The aim is to find the strain along [001] under uniaxial stress at which GeO2 (rutile) has a maximum zone-centre phonon frequency without LO shift of 987 cm⁻¹, to within 1 cm⁻¹. Each run uses rigid-ion Morse in LAMMPS 22 Jul 2025. Calculations are available only at -3.6, -2.4, -1.2 and 0 %.

Run one is made at 0 % and gives 974 cm⁻¹. A value too low at the extreme setting leaves settings on one side only. Of these, -2.4 % comes next. Its result is 982 cm⁻¹.

A linear estimate from the last two results puts the target near -3.9 %. The closest setting available, -3.6 %, gives 987 cm⁻¹. The search ends here, after three runs. The result is within the tolerance.